## Finding the shear strain ε_xz that gives TiAl (P4/mmm) the wanted energy above the undeformed crystal

So, for TiAl (P4/mmm), we're looking for the shear strain ε_xz where the energy above the undeformed crystal comes out at 8.9 meV/atom, within 0.4 meV/atom. Each run is a PBE calculation in the unnamed plane-wave code. Our options for the calculation are +0.29, +0.57, +0.86, +1.14, +1.43, +1.71 and +2 %. Any answer has to be one of these.

Starting with +1.71 %, the result is 6.6 meV/atom. We are too low at this point. The physics helps here: the energy rises as the crystal is deformed further. So we move to +2 %, and that gives 9.0 meV/atom. Here the result is inside the tolerance, and the search is done after two runs.